The question is which pressure brings the mean nearest-neighbour distance of LaYCuS4 (I4mm) to 2.43 Å within 0.01 Å. It is answered by runs with PET-MAD-S 1.6 in UPET. Results can be obtained at 0, 5, 10, 15 and 20 GPa only.

A first calculation at 0 GPa yields 2.49 Å. So far the value is too high. It is known that pressure usually brings the atoms closer together. This points to 5 GPa as the next setting. The result is 2.46 Å. A straight line through the last two runs reaches the target near 10.0 GPa. The nearest available setting is 10 GPa, which gives 2.43 Å. The result is close enough to the target. No further runs are needed.